Finding the share of Cl replaced by Br that gives MgCl2 (single layer) the wanted mean nearest-neighbour distance

Using rSCAN in VASP 6.6.1, I vary the share of Cl replaced by Br until the mean nearest-neighbour distance of MgCl2 (single layer) is 2.614 Å to within 0.009 Å. Runs are possible at 0, 25, 75 and 100 % and at no other setting.

At 75 % the result is 2.586 Å.

Too low. With a single point I cannot tell the direction, so I tried 100 % as well and got 2.614 Å.

This is within tolerance, so the search ends after two runs.